The aim is to find, among 10 crystals of space group P-3m1, one whose minimum direct gap comes to 2.92 eV, within 0.09 eV. I ran HSEsol in VASP for one candidate at a time. Before these calculations, the crystal structures were relaxed with PBEsol. The table below gives the known mean atomic mass of every candidate.

```
candidate  mean atomic mass (u)
Mg3Sb2                       63
SrCd2P2                      75
Ge2SnTe3                    108
K2TiF6                       27
Rb2PtC2                      78
K2PtC2                       59
Na2PtC2                      53
YGaCu2O4                     44
Cs2PtC2                      97
Ga2InBiO6                    56
```

Earlier results show that, among crystals of space group P-3m1, a higher mean atomic mass mostly goes with a smaller minimum direct gap. This guided which candidate I tried next. The first candidate was K2PtC2. Its minimum direct gap came out as 1.54 eV. The value lies below the target, so I went on to YGaCu2O4, whose mean atomic mass is lower (44 u). It gave 2.95 eV. That matches the target of 2.92 eV within the tolerance, which makes this crystal the one sought. The search took two runs.